Calculations with PET-OMat-S in UPET 0.3.1 are used to locate the biaxial strain in the (0001) plane at which the strain normal to the plane of Ta3Nb5N8 (P3m1) reaches 0.568 % to within 0.100 %. Runs are limited to -3, -1.5, +1.5 and +3 %, and no intermediate settings are available.

The first run, at -3 %, gives 1.409 %. Physically, a crystal that is stretched in a plane usually gets thinner across it. As the value so far is too high, the next run was made with +1.5 %, which yields -0.569 %. A straight line through the last two runs reaches the target at about -1.1 %. The nearest available setting is -1.5 %, which gives 0.637 %. With this, the target of 0.568 % is met within the tolerance, and the search stops here.